# Finding the biaxial strain in the (001) plane that gives SrI2 (fluorite) a target density

At which biaxial strain in the (001) plane does the density of SrI2 (fluorite) come to 4.179 g/cm³, within 0.020 g/cm³? Calculations with PBE in CP2K 2026.2 answer this. No values are stored for settings other than -1.5, 0, +1.5 and +3 %.

The first run, at 0 %, gives 4.272 g/cm³. The value so far is too high. Since stretching a crystal usually lowers its density, the next run uses +3 %, which gives 4.060 g/cm³. A straight line through the last two runs reaches the target at about +1.3 %. The nearest available setting is +1.5 %, which gives 4.165 g/cm³. This is within the tolerance, so the search ends here.